### Mn3CdTe4 (P-3m1): finding the pressure that gives a target maximum atomic spin moment

We sought the pressure at which the maximum atomic spin moment of Mn3CdTe4 (P-3m1) reaches 4.25 μB, within 0.01 μB. The maximum atomic spin moment was calculated with PBE in SIESTA. Only 0, 1.5, 3, 4.5 and 6 GPa are available as settings for the runs.

We started at 0 GPa. This gives 4.42 μB. An extreme setting was tried first. It gave a value that was too high, which left settings on one side only. The second run, with 3 GPa, gave 4.34 μB.

A straight line through the last two runs reaches the target at about 6.4 GPa. The nearest available setting is 6 GPa, which gives 4.26 μB. This is within the tolerance, and the search ends.